The aim was to find the biaxial strain in the (001) plane at which the maximum zone-centre phonon frequency without LO shift of MgZn3O4 (Pmm2) reached 542.7 cm⁻¹, within 0.9 cm⁻¹. Calculations with PET-OMat-S in UPET were used to answer this. The set of settings at which runs could be made was restricted to -3, -2, -1 and 0 %.

The search began at 0 %, which gave 531.7 cm⁻¹. A value that was too low came from the first run, which had used the setting at the end of the range. The search therefore continued with -1 % on the only side left, and this run gave 537.0 cm⁻¹. From the last two runs, a linear estimate placed the target near -2.1 %. The nearest available setting, -2 %, gave 543.2 cm⁻¹. The result lay close enough to the target of 542.7 cm⁻¹, so the search stopped here.